Searching crystals of four elements for a given mean nearest-neighbour distance

Which of these 9 crystals of four elements has a mean nearest-neighbour distance of 2.53 Å, within 0.01 Å? Each candidate is calculated in turn, with PET-OMAD-S in UPET 0.3.1. For each candidate the mean atomic mass is available in advance:

| candidate | structure | mean atomic mass (u) |
|---|---|---|
| Hf3TiC2N2 | P4mm | 79 |
| BaSrZr2O6 | P4/mmm | 50 |
| K2TeOF4 | Cmcm | 37 |
| Pd4Ge2SnPb | Cc | 112 |
| Zn3CdHgTe5 | Cc | 115 |
| AlGa3As2P2 | Cm | 56 |
| AlGaSbAs | Pc | 73 |
| TiPbTeO2 | I4mm | 83 |
| Ga2SbAs2P | Cm | 74 |

Earlier results for crystals of four elements show a trend. Those with a higher mean atomic mass mostly have a larger mean nearest-neighbour distance. This guides the choice.

First candidate: TiPbTeO2, giving 2.31 Å.

The value falls short. The choice moves to a higher mean atomic mass: Zn3CdHgTe5, at 115 u. It gives 2.67 Å.

Draw a straight line through the last two results. The target falls at a mean atomic mass of roughly 103 u. Next: Pd4Ge2SnPb, with 112 u. It gives 2.57 Å.

After three runs, no crystal was found. The wanted crystal should have a mean atomic mass from 83 u to 112 u. This follows from the results and from the rule that guided the search. None of the remaining candidates falls in that window. The nearest value came from Pd4Ge2SnPb: 2.57 Å.